Finding the biaxial strain in the (001) plane at which Sc2AlN3 (Immm) reaches a target band gap

Here is how I found the biaxial strain in the (001) plane at which Sc2AlN3 (Immm) has a band gap of 0.943 eV, to within 0.005 eV. All runs were done with r2SCAN in the unnamed plane-wave code. Runs are possible only at -0.5, 0, +0.5 and +1 %, so that is the set of settings to choose from.

I started at 0 % and got 0.882 eV. This was below the target, but with only one run I could not tell which direction to take, so I tried +1 % next and got 0.942 eV. Since this lies within the tolerance, the search was complete after two runs.